This search goes through 10 crystals that contain tellurium one at a time, calculating the formation energy with PBEsol in VASP, until one reaches -0.662 eV/atom within 0.020 eV/atom. Known values of mean atomic mass for all candidates:

```
candidate      structure  mean atomic mass (u)
InCdSbTe             R3m                   119
Sr2Zr2Te3Se3        Amm2                    98
Hg3Te2S            I-4m2                   148
LiCuHgPbTe4          I-4                   124
TaVTe4              P2/m                   124
Cd3Hg2Te4S            Cm                   128
Ca2Ge2Te3Se3          Cm                    85
Hg3TeSe2            P3m1                   148
Zn2Hg4Te3SeS2         Pm                   122
Cd8Te3Se4S           R3m                   102
```

The choice is steered by earlier results for crystals that contain tellurium, in which mean atomic mass and formation energy mostly rise together, a higher mean atomic mass going with a higher formation energy.

1. Starting with Cd3Hg2Te4S: -0.294 eV/atom.
2. That is too high, so a crystal with a lower mean atomic mass is next: Cd8Te3Se4S, whose mean atomic mass is 102 u. It gives -0.477 eV/atom.
3. Since that is too high, Ca2Ge2Te3Se3 is run next for its lower mean atomic mass (85 u). It gives -0.654 eV/atom.

That is the one. Three runs in all.